Target volume per atom of AlGaInP3 (Cm): determination of the pressure

Target: a volume per atom of 22.92 Å³ for AlGaInP3 (Cm), within 0.06 Å³, set by pressure. Runs use GFN1-xTB in tblite. The accessible settings are limited to 0, 1, 2 and 4 GPa.

At 0 GPa, the first result is 23.07 Å³.

The current value is too high. It is known that pressure lowers the volume per atom, so the search moves to 1 GPa and obtains 22.76 Å³.

The search ends without a match. Settings 0 GPa and 1 GPa are neighbours whose results bracket 22.92 Å³, yet both fall outside the tolerance. Closest is 0 GPa, at 23.07 Å³, and a straight line between the two results meets the target near 0.5 GPa.